### Finding the share of Se replaced by Te at which GaIn3Se4 (single layer) reaches a target lattice parameter a

Goal: find the share of Se replaced by Te that gives GaIn3Se4 (single layer) a lattice parameter a of 4.05 Å, to within 0.02 Å. Method: r2SCAN in VASP 6.6.1. Only 0, 25, 50, 75 and 100 % can be used as settings.

Starting at 0 % gives 3.96 Å. As the first run was made at an end of the range and fell short, there is just one direction left to explore. Trying 50 % gives 4.12 Å. The last two runs define a straight line. It meets the target at roughly 28 %. At 25 %, the nearest setting, we get 4.04 Å. This meets the target of 4.05 Å. The search took three runs.